Search over strain along [0001] under uniaxial stress for a target volume per atom in Ta3AlC2 (P6_3/mmc)

The target is a volume per atom of 12.70 Å³ for Ta3AlC2 (P6_3/mmc), within 0.02 Å³. To find the strain along [0001] under uniaxial stress that gives it, runs with LDA in VASP were made. Runs are restricted to -3, -1.5, 0, +1.5 and +3 %, and no intermediate settings can be computed.

The search begins at -1.5 %, which gives 12.79 Å³. So far the value is too high. Since stretching a crystal usually gives it more volume, the next setting lies on the side that corrects this, and -3 % gives 12.71 Å³. The target of 12.70 Å³ is met within the tolerance, and no further runs are needed.